The question is which of 14 crystals that contain tin reaches an estimated Vickers hardness of 3.16 GPa, with a tolerance of 0.30 GPa. MACE-MPA-0 calculations in MACE test one candidate at a time.

The following values of mean nearest-neighbour distance for the candidates come from earlier calculations.

```
candidate           mean nearest-neighbour distance (Å)
SiGe2Sn (P-4m2)                                   2.488
SiGe8Sn3 (P31m)                                   2.521
Si5GeSn2C2 (Cm)                                   2.098
Ge5SnN8 (I-4)                                     1.878
SiGeSn2 (Pm)                                      2.547
Si3Sn (R-3m)                                      2.452
Si3Ge2Sn2C3 (P3m1)                                2.085
Ge3Sn (P-4m2)                                     2.537
Si5SnC6 (P31m)                                    1.921
Si3Ge3SnC (Cm)                                    2.150
Ge5Sn3 (P-43m)                                    2.561
Si3GeSnC3 (Pmm2)                                  1.984
Si3Ge3Sn2 (Pm)                                    2.465
Si2GeSn3N8 (Pm)                                   1.851
```

Within crystals that contain tin, mean nearest-neighbour distance and estimated Vickers hardness mostly move in opposite directions in earlier results, with a larger mean nearest-neighbour distance giving a lower estimated Vickers hardness. This guides which candidate comes next.

1. The first candidate is Ge5SnN8, and its estimated Vickers hardness comes out as 11.93 GPa.
2. That is too high, so a crystal with a larger mean nearest-neighbour distance comes next: Si3Sn, with 2.452 Å. It gives 4.62 GPa.
3. Since the value is too high, SiGeSn2 follows, with its larger mean nearest-neighbour distance of 2.547 Å. The result is 3.02 GPa.

This crystal meets the target within the tolerance, which ends the search.